We determine the strain along [010] under uniaxial stress for which the mean nearest-neighbour distance of TaNbAl2O8 (Cm) equals 1.8592 Å within 0.0009 Å, and we do so by running PBEsol calculations in Quantum ESPRESSO. For this question, the available settings are -4.5, -3, -1.5 and 0 %, and we cannot compute any values in between.

The first run, at 0 %, gives 1.8652 Å. So far the result is too high. We know that stretching a crystal usually moves its atoms apart. This points to -3 %, which yields 1.8530 Å. We fit a straight line to the last two runs and find the target at roughly -1.5 %. Running at -1.5 %, the nearest available setting, gives 1.8593 Å. The search stops here, with three runs in total, because this value matches 1.8592 Å closely enough.